Identifying a crystal with the required band gap among crystals that contain nitrogen

This section describes a search among 12 crystals that contain nitrogen for one whose band gap equals 2.6 eV, within 0.1 eV. Each candidate is calculated individually with WC in GPAW. The atomic positions and cell parameters were fixed at the result of a preceding relaxation with PBE. The known values of mean atomic mass for the candidates are given below.

```
candidate,mean atomic mass (u)
Ga2AsN (P3m1),57.09
Ga2InN3 (R3),49.38
TaNb2N3 (Cm),68.13
Si3N4 (P6_3/m),20.04
AlBPN (P3m1),20.69
In2PN (P3m1),68.66
GaAl3N4 (Pmc2_1),25.84
Ga2B3SbN6 (P3m1),31.47
TiWCN (R3m),64.43
Sc2InN3 (C2/m),41.13
GaAlN2 (R3m),31.18
ScGaIn2N4 (P3m1),50.04
```

In earlier results for crystals that contain nitrogen, those with a higher mean atomic mass have mostly shown a smaller band gap. The search makes use of this relation when selecting candidates.

The first calculation is carried out for Ga2InN3 and yields a band gap of 0.7 eV.

As the result is too low, a candidate with a lower mean atomic mass is taken next. For GaAl3N4 (25.84 u), the calculation gives 3.4 eV.

On a linear estimate from the last two results, the target corresponds to a mean atomic mass of about 32.81 u. The candidate nearest to this is Ga2B3SbN6, at 31.47 u, and the calculation gives 0.0 eV.

A linear estimate from the two most recent results puts the target near a mean atomic mass of 27.16 u. The nearest remaining candidate is GaAlN2 (31.18 u), which yields 2.6 eV.

The value agrees with the target of 2.6 eV within the tolerance, so this crystal is the one being looked for.